Which of these 8 crystals with the half-Heusler structure has an effective electron mass of 0.64 mₑ, within 0.03 mₑ? We calculate the effective electron mass one candidate at a time with rSCAN in VASP. We already have the band gap for all candidates from earlier work, as follows.

```
candidate  band gap (eV)
HfPtSi               1.5
VIrSi                0.5
TaFeBi               1.2
TiRuTe               1.0
HfNF                 4.4
HfNiSi               0.8
HfPtGe               1.3
TaFeSb               1.1
```

We lean on earlier results for crystals with the half-Heusler structure, in which a larger band gap mostly goes together with a larger effective electron mass. We began with VIrSi, whose effective electron mass comes out at 0.38 mₑ. The result is below the target, so the next pick has a larger band gap. That is HfPtSi, with 1.5 eV, and it gives 1.05 mₑ. Too high. Going to a smaller band gap, we tried HfNiSi (0.8 eV) and got 0.64 mₑ. That matches the target of 0.64 mₑ, so this crystal is our answer and the search is done.